**Which of the crystals that contain indium reaches a given effective hole mass**

This section searches 13 crystals that contain indium for an effective hole mass of 0.415 mₑ within 0.020 mₑ. Each candidate is calculated in turn with LAK in VASP 6.6.1. Before these calculations, the crystal structures are relaxed with r2SCAN.

Earlier calculations give the band gap of each candidate, as the following table lists.

| candidate | structure | band gap (eV) |
|---|---|---|
| Al3In2As3P2 | R3m | 1.6 |
| Ga5InSb5As | Cm | 0.4 |
| In3As2P | Imm2 | 0.9 |
| In5As4P | Imm2 | 0.7 |
| Al3GaInP5 | R3m | 1.9 |
| YScIn2N4 | Pm | 1.9 |
| Al5InP6 | P3m1 | 2.0 |
| AlGaIn4N6 | Cm | 1.1 |
| AlGaInAsP2 | Cm | 1.8 |
| Sc3Al2InN6 | P1 | 2.1 |
| GaInSb2 | Pmn2_1 | 0.3 |
| Ba3In2Se3O3 | Imm2 | 1.0 |
| Al3In2Sb2As3 | R3m | 0.3 |

For crystals that contain indium, earlier results link a larger band gap to a mostly larger effective hole mass, and the search relies on this link.

We calculate In3As2P first and obtain 0.152 mₑ. Since the result is too low, the next candidate has a larger band gap. We choose AlGaInAsP2 (1.8 eV) and obtain 0.279 mₑ. The value falls short of the target, so we move to Sc3Al2InN6, whose band gap of 2.1 eV is larger. It gives 0.648 mₑ. The result is too high. A smaller band gap points to Al3GaInP5, with 1.9 eV, and the calculation gives 0.410 mₑ. The result matches the target within the tolerance, which identifies this crystal as the one sought.